The question addressed here is the pressure needed for the mean nearest-neighbour distance of Ge2SnPb5C4 (P3m1) to reach 2.3993 Å within 0.0009 Å. It is answered by PBEsol calculations run in VASP 6.6.1. Calculations are available only at 0, 0.5, 1 and 2 GPa.

The initial run is made at 0 GPa and gives 2.4018 Å. It is known that pressure usually brings the atoms closer together. Given a result that is too high, the search continued with 0.5 GPa, which gave 2.3975 Å. No available setting meets the tolerance. The results for 0 GPa and 0.5 GPa, which are neighbours, bracket the target of 2.3993 Å without reaching it. Of the two, 0.5 GPa comes closest at 2.3975 Å. Linear interpolation places the target at about 0.29 GPa.